I wanted to find which of 9 crystals that contain yttrium has a mean nearest-neighbour distance of 2.28 Å, within 0.02 Å, calculating the mean nearest-neighbour distance for one candidate at a time with optB88-vdW in SIESTA. Below, each candidate is shown with its mean atomic mass, known in advance.

```
candidate     structure  mean atomic mass (u)
YNiBi      half-Heusler                118.86
YGaN2              R-3m                 46.66
LaYO3              C2/m                 55.16
NaYAsBr          P4/mmm                 66.68
YTaBr7Cl             P1                 86.46
Y2Mg3Zn5           Amm2                 57.76
YAgF4              R-3m                 45.46
YIO              P4/nmm                 77.27
YAlGaN3            C2/m                 37.94
```

To choose among the candidates, I rely on earlier results for crystals that contain yttrium, which show that those with a higher mean atomic mass mostly have a larger mean nearest-neighbour distance.

I began with YNiBi, whose mean nearest-neighbour distance I calculated as 2.81 Å.

The result is above the target. Next came NaYAsBr, with a lower mean atomic mass of 66.68 u, which gave 2.89 Å.

The result for NaYAsBr moved away from the target, against the rule of thumb, so mean atomic mass alone does not settle the matter. I continued the search. To bring the value down, I picked YAlGaN3, with a lower mean atomic mass (37.94 u), and got 2.14 Å.

From a straight line through the last two results, the target lies at a mean atomic mass of about 43.30 u. The run for YAgF4, the nearest remaining candidate at 45.46 u, gave 2.29 Å.

That matches the target of 2.28 Å within the tolerance, so this is the crystal I was after.